## Finding the biaxial strain in the (0001) plane that gives SnS2 (CdI2 type) its target minimum direct gap

This memo tracks a search: for SnS2 (CdI2 type), what biaxial strain in the (0001) plane brings the minimum direct gap to 2.27 eV within 0.02 eV? Each run uses HSE06@PBE in GPAW 26.7.0. Before these calculations, the structures were relaxed with a different method, PBE+D3(BJ). Keep in mind that the calculations can only be done at -1, -0.5, 0, +0.5 and +1 %.

First up is 0 %, giving 2.54 eV. Since the result is too high and a single run gives no direction, we add a run at -0.5 %, which gives 2.69 eV. The straight line through the two most recent runs hits the target around +0.90 %. At +1 %, the nearest available setting, we get 2.26 eV. That is inside the tolerance, so the search stops here after three runs.